Worked exercise: searching crystals that contain calcium for a given formation energy

Problem: among 10 crystals that contain calcium, find one with a formation energy within 0.09 eV/atom of −0.71 eV/atom. Method: PBE, in CP2K 2026.2, calculating one candidate after another.

We already know the mean atomic mass of all candidates:

| candidate | mean atomic mass (u) |
|---|---|
| CaLaBi2O6 (Fm-3m) | 69.3 |
| Ca6SiGeO2 (Imm2) | 37.3 |
| CaTi2PbO6 (P4/mmm) | 43.9 |
| Ca3Ti2SnO9 (Amm2) | 31.9 |
| CaMg2Bi2 (P-3m1) | 101.3 |
| Ca2TiSnO6 (I4/m) | 34.3 |
| Ca4Zr4S11O (P1) | 44.7 |
| CaIrSi3 (I4mm) | 63.3 |
| CaGaSi3 (Fmm2) | 38.8 |
| CaSc2SnO6 (R3) | 34.5 |

Earlier calculations on crystals that contain calcium show that the formation energy mostly increases with the mean atomic mass. This rule, which we apply only to crystals that contain calcium, guides the choice.

A calculation for Ca4Zr4S11O comes first and yields −1.89 eV/atom.

This is too low, so we turn to a crystal with a higher mean atomic mass: CaLaBi2O6, with 69.3 u. It gives −1.42 eV/atom.

The linear estimate from the last two results is a mean atomic mass of about 106.5 u. We take CaMg2Bi2, whose mean atomic mass of 101.3 u is nearest, and obtain −0.55 eV/atom.

The last step is to compare the remaining candidates with the range the search now calls for. By the search rule and the results so far, a mean atomic mass between 69.3 u and 101.3 u is needed to reach −0.71 eV/atom. None of the untried candidates has one. With three runs made in total, the search ends, and the closest result belongs to CaMg2Bi2, with −0.55 eV/atom.